Calculations with PET-OMat-S in UPET are used to find which of 9 crystals of space group P-42_1m has an elastic constant C33 of 72.53 GPa, within 10.00 GPa. They are made for one candidate at a time. We begin from the mean nearest-neighbour distance of the candidates, available from earlier calculations and listed below.

| candidate | mean nearest-neighbour distance (Å) |
|---|---|
| TiTaO4 | 2.00 |
| Ag3Se2 | 2.66 |
| NbVO4 | 1.99 |
| HfVO4 | 1.97 |
| NaSi5 | 2.42 |
| HfTaO4 | 2.05 |
| RuWO4 | 1.98 |
| TaNbO4 | 2.01 |
| TaVO4 | 1.98 |

Among crystals of space group P-42_1m, a larger mean nearest-neighbour distance has mostly gone together with a lower elastic constant C33 in earlier results, and the search makes use of this.

1. For TiTaO4, the first candidate, the calculation gives an elastic constant C33 of 356.65 GPa.
2. This is too high, so the next candidate should have a larger mean nearest-neighbour distance: Ag3Se2, with a mean nearest-neighbour distance of 2.66 Å. It gives 73.27 GPa.

With this, the crystal that matches the target of 72.53 GPa has been found.